Goal: a density of 6.452 g/cm³, with a tolerance of 0.200 g/cm³. Candidates: 9 crystals that contain oxygen. Method: r2SCAN in VASP 6.6.1, one crystal per run. Candidates with their known mean atomic mass:

| candidate | structure | mean atomic mass (u) |
|---|---|---|
| Ge4PbO9 | C2 | 45.8 |
| Sr2ZrHfO6 | Fm-3m | 54.1 |
| Y5Mo2O12 | C2/m | 43.6 |
| Ca2Ti2O5 | P4/mmm | 28.4 |
| HfTiV2O8 | Cmm2 | 38.0 |
| NaBiO3 | C2/m | 56.0 |
| Ba2HfGeO6 | P4/mmm | 62.2 |
| ScFeBi2O6 | R-3 | 61.5 |
| LiTiO3 | P4mm | 20.6 |

The choice rests on earlier results for crystals that contain oxygen. There, the density is mostly higher where the mean atomic mass is higher.

1. Starting with Ge4PbO9 gives 5.951 g/cm³.
2. Too low. A crystal with a higher mean atomic mass comes next: Sr2ZrHfO6, at 54.1 u. It gives 6.385 g/cm³.

Done in two runs: this crystal is the one that was looked for.